# Finding the strain along [0001] under uniaxial stress at which TaVC2 (R-3m) reaches a target volume per atom

We seek the strain along [0001] under uniaxial stress at which the volume per atom of TaVC2 (R-3m) reaches 10.262 Å³ within 0.006 Å³, using calculations with PBE in VASP. Computations were restricted to 0, +0.75, +1.5 and +2.25 %.

Starting at 0 %, the result is 10.180 Å³. Because stretching a crystal usually gives it more volume, a value that is too low calls for +0.75 %. This gives 10.222 Å³. From a straight line through the last two results, the target lies at about +1.46 %. We run at +1.5 %, the nearest setting available, and obtain 10.263 Å³. This lies within tolerance, so the search stops after three runs.